In this example we had 10 crystals of space group Immm and wanted to find one with a shear modulus of 107 GPa, within 5 GPa. We calculated the shear modulus with MACE-MPA-0+D3(BJ) in MACE, one candidate at a time. The following table shows the volume per atom for each candidate, taken from earlier calculations.

```
candidate  volume per atom (Å³)
Mg2SnTe3                   27.3
Si2GeSnO8                   9.4
SrZn2O3                    12.5
Ba3SrO8                    16.5
NaLiCr2F8                  12.3
Mg6SiSn2                   23.4
YIn4N5                     13.1
SiSn3O8                    11.2
Mg6SiGe2                   20.6
Si3SnO8                     9.1
```

Our choice was guided by earlier results for crystals of space group Immm. In those, a larger volume per atom had mostly come with a lower shear modulus.

The search started with SrZn2O3. The calculation gave 60 GPa.

We were below the target. Following the rule of thumb, we tried Si3SnO8, whose volume per atom of 9.1 Å³ is smaller. The result was 154 GPa.

From a linear estimate through the last two points, the target lay near a volume per atom of 10.8 Å³. The nearest candidate left was SiSn3O8, with 11.2 Å³. Its result was 89 GPa.

A straight line through the last two results gave about 10.6 Å³ for the volume per atom we needed. The closest candidate still available was Si2GeSnO8, at 9.4 Å³, and it gave 142 GPa.

The results and the rule behind the search told us that the wanted crystal should have a volume per atom between 9.4 Å³ and 11.2 Å³. Since no candidate we had not yet tried lay in that range, we stopped there. Of the crystals we computed, SiSn3O8 came closest, with a value of 89 GPa.